In this section I look for the share of Sn replaced by Ge that brings the density of MgSn3O4 (P2_1/m) to 5.06 g/cm³, within 0.06 g/cm³, with calculations done in VASP at the PBEsol level. Only the settings 0, 16.7, 50, 83.3 and 100 % were available for the runs.

Starting at 100 %, the calculation returns 4.87 g/cm³. A value below the target was obtained in the first run, which used a setting at one end of the range. The search is therefore continued on the one remaining side, with 50 %. The result is 5.51 g/cm³. A linear estimate from the last two runs puts the target near 85 %, so I chose the nearest available setting, 83.3 %, where the result is 5.09 g/cm³. This value is sufficiently close to the target, and so no further runs were needed.

All the runs discussed so far are summarised below in the sequence in which they were performed.

```
share replaced (%)  density (g/cm³)
100                            4.87
50                             5.51
83.3                           5.09
```